In this exercise, the biaxial strain in the (0001) plane is varied until the mean nearest-neighbour distance of LiAsO3 (R-3) lies within 0.002 Å of 1.888 Å. The mean nearest-neighbour distance is calculated with PBEsol in VASP 6.6.1. For this exercise, the available settings are limited to -1.6, -0.8, 0, +0.8 and +1.6 %.

At 0 %, the first run gives 1.871 Å. So far the result is too low, and it is known that stretching a crystal usually moves its atoms apart. The search therefore continues with +1.6 % and obtains 1.887 Å. Since this is within the tolerance, no further runs are needed. In total the search took two runs.